The density of Li2S (antifluorite) should come to 1.855 g/cm³, within 0.009 g/cm³. The question is which share of Li replaced by Na achieves this, and PBEsol calculations in Quantum ESPRESSO settle it. The calculations could be run only at 0, 25, 50, 87.5 and 100 %.

The search begins at 100 %, which gives 1.879 g/cm³.

The first run sat at one end of the range of settings, and its result came out too high. That leaves settings on one side only. The next run, at 87.5 %, gives 1.856 g/cm³. That counts as a match for 1.855 g/cm³. The search stops after two runs.